There are 8 crystals of space group Pmmm to choose from. We look for one with a minimum direct gap of 3.496 eV, within 0.100 eV. The minimum direct gap is calculated with BLYP in SIESTA 5.4.2, one candidate at a time. The structures used here come from an earlier relaxation with PBEsol. For all candidates, the mean atomic mass is known in advance. It is listed below.

```
candidate	mean atomic mass (u)
BaCaZrHfO6	54.31
GeSn3O8	46.40
BaSrZrHfO6	59.07
SiSn3O8	42.68
HfSn3O8	55.22
Si3SnO8	27.58
BaZrHfPbO6	71.02
BaMgZrHfO6	52.73
```

For crystals of space group Pmmm, earlier results link two properties. A higher mean atomic mass mostly comes with a larger minimum direct gap. We pick candidates with this in mind.

First comes Si3SnO8. The calculated minimum direct gap is 3.029 eV. The last result is too low. We therefore try SiSn3O8, whose mean atomic mass of 42.68 u is higher. This gives 0.953 eV. The value for SiSn3O8 is further from the target than before. The mean atomic mass alone does not decide the outcome. We keep searching. We are below the target. Next is BaZrHfPbO6, with a higher mean atomic mass of 71.02 u. Its result is 3.675 eV. Too high. We move to a lower mean atomic mass and choose BaSrZrHfO6 (59.07 u). The result is 3.503 eV. This crystal meets the tolerance. The search ends after four runs.